**Search among crystals of two elements for a target minimum direct gap**

Among 15 crystals of two elements, one with a minimum direct gap of 3.7 eV, within 0.2 eV, was sought. Candidates were calculated one after another with PBE+D4 in CP2K 2026.2. All structures were taken from prior relaxations with PBE.

For all candidates, the mean atomic mass was known beforehand:

| candidate | mean atomic mass (u) |
|---|---|
| MgO (rock salt) | 20 |
| AlAs (wurtzite) | 51 |
| Al2O3 (R-3c) | 20 |
| Ga2O3 (C2/m) | 37 |
| BaO (rock salt) | 77 |
| SiO2 (P6_3/mmc) | 20 |
| ZnO (zinc blende) | 41 |
| AlAs (zinc blende) | 51 |
| Si3N4 (Fd-3m) | 20 |
| Si3N4 (I-43d) | 20 |
| AlN (wurtzite) | 20 |
| TeO3 (R-3c) | 44 |
| BaS2 (C2/c) | 67 |
| In2S3 (Ia-3) | 65 |
| NaC (I4_1/acd) | 18 |

For crystals of two elements, earlier results indicated that the minimum direct gap was mostly smaller when the mean atomic mass was higher. Candidates were picked on that basis.

The first calculation, for TeO3, returned 1.0 eV.

Below target, so the search moved to a lower mean atomic mass: NaC (18 u) gave 3.6 eV.

This was the crystal sought, and the search for 3.7 eV ended after two runs.